For InTlSe2 (I4/mcm), the pressure is varied until the volume per atom reaches 24.901 Å³ within 0.100 Å³. Each run is an LDA calculation in Quantum ESPRESSO 7.5. Results are available for 0, 1.5, 3, 4.5 and 6 GPa, and nowhere in between.

Starting at 0 GPa gives a value of 25.808 Å³. So far the result is too high, and pressure lowers the volume per atom. This points to 1.5 GPa as the next setting. It gives 24.849 Å³.

That result is close enough to 24.901 Å³, and the search stops after two runs. The value of 24.901 Å³ itself would fall at about 1.42 GPa, by interpolation between the runs.